The target was an elastic constant C11 of 210 GPa, within 10 GPa. The candidates were 11 crystals of two elements. I calculated one at a time, with MACE-MPA-0 in MACE. From earlier calculations, the candidates have the following mean nearest-neighbour distances.

```
candidate  structure  mean nearest-neighbour distance (Å)
TlSb2         P6/mmm                                3.252
Si11C           P3m1                                2.255
ZnCu       CsCl type                                2.566
HfO2        P4_2/nmc                                2.062
GeTe             R3m                                2.845
FeAu4           R-3m                                2.793
FeCu3          Fm-3m                                2.508
NbP2          I4/mmm                                2.664
TiCu         WC type                                2.703
LaGa2         P6/mmm                                2.787
Pt4Ir           I4/m                                2.770
```

Among crystals of two elements, a larger mean nearest-neighbour distance mostly goes with a lower elastic constant C11. That guides the choice here.

First up was GeTe. The result was 73 GPa.

The result was below the target. So I went to a smaller mean nearest-neighbour distance and chose FeCu3 (2.508 Å). That gave 148 GPa.

A straight line through the two latest results hits the target at a mean nearest-neighbour distance of about 2.229 Å. The best match left is Si11C, at 2.255 Å, and it gave 155 GPa.

The value was too low, so the next candidate needed a smaller mean nearest-neighbour distance. HfO2 has 2.062 Å. Its result was 352 GPa.

I stopped the search after four runs. We were aiming at 210 GPa, and the crystal did not turn up. From the results and the search rule, its mean nearest-neighbour distance should be between 2.062 Å and 2.255 Å. There is no untried candidate in that range. The nearest result was for Si11C, at 155 GPa.